Here is how I searched 10 crystals that contain indium for a band gap of 1.620 eV, to within 0.070 eV. Each candidate was calculated separately with PBEsol in CP2K 2026.2. Before these calculations I had relaxed the crystal structures with PBE.

These are the candidates, each with its known mean atomic mass:

```
candidate,mean atomic mass (u)
In2S3 (R-3),65.2
Y2Sc4AlGa3In2N12 (C2),41.3
InAu2 (P6_3/mmc),169.6
InCuIr4O8 (F-43m),76.8
In2NiSn (P4/mmm),101.8
ScInO3 (P6_3/mmc),41.6
InAsTeS2 (Imm2),76.3
Sr2LiInSb2 (Pmn2_1),90.1
In6SbAsP4 (C2),84.1
YSc2AlGaInN6 (C2),39.5
```

Among crystals that contain indium, a higher mean atomic mass has mostly gone with a smaller band gap in earlier results. I let that steer which candidate to try. I started with In2S3, whose band gap came out at 0.169 eV. As the last result was too low, the search moved to a lower mean atomic mass and took YSc2AlGaInN6 (39.5 u), giving 1.623 eV. So this one fits, and I did not need to look further.